This memo describes a search for the pressure at which CdO (rock salt) has a volume per atom of 12.998 Å³, with a tolerance of 0.040 Å³. The calculations use PBE in CP2K. Calculations are available only at the following settings: 0, 2, 4, 6 and 8 GPa.

A first calculation at 0 GPa yields 13.759 Å³. At this stage the result is too high. It is known that pressure lowers the volume per atom. The search therefore moves to 4 GPa, where the value is 13.351 Å³. A linear estimate from the last two runs places the target near 7.5 GPa. The run is therefore made at 8 GPa, the closest available setting, and gives 13.003 Å³. This meets the tolerance, and the search is complete after three runs.

The table below lists each run described above, in the order performed.

```
pressure (GPa)  volume per atom (Å³)
0                             13.759
4                             13.351
8                             13.003
```